Screening crystals of space group I4/mcm by formation energy

We search 11 crystals of space group I4/mcm for a formation energy of 0.498 eV/atom. The tolerance is 0.040 eV/atom. Candidates are calculated one at a time with rev-vdW-DF2 in CP2K. For each candidate, the mean atomic mass is already known:

```
candidate  mean atomic mass (u)
TaV4Si3                   58.62
TiV4Si3                   41.99
NbV4Si3                   47.62
WSb2                     142.45
AlTlSe2                   97.33
WAs2                     111.23
TlSe                     141.68
InSe                      96.90
TlS                      118.22
WBi2                     200.60
HfV4Si3                   58.31
```

Earlier results on crystals of space group I4/mcm help here. Where the mean atomic mass is higher, the formation energy is mostly higher. The next candidate is chosen on this basis.

We start with TlSe. The result is -0.275 eV/atom.

The last result is too low. So the next candidate has a higher mean atomic mass: WBi2, at 200.60 u. It gives 0.762 eV/atom.

Above the target, so we move to a lower mean atomic mass. WSb2 (142.45 u) yields 0.480 eV/atom.

This crystal is the one sought. The search took three runs.